### Biaxial strain in the (001) plane and the density of TiRh (P4/mmm)

For TiRh (P4/mmm), the question was at which biaxial strain in the (001) plane its density would equal 8.44 g/cm³, within 0.01 g/cm³. It was answered with r2SCAN calculations run in GPAW 26.7.0. The settings open to the runs were limited to 0, +1.2, +2.4 and +3.6 %.

A first run was made at +2.4 %, giving 8.36 g/cm³.

The last value was too low. The next setting, 0 %, was taken from the side indicated by the fact that stretching a crystal usually lowers its density, and the run gave 8.44 g/cm³.

The result matched the target of 8.44 g/cm³ within the tolerance, and no further runs were made.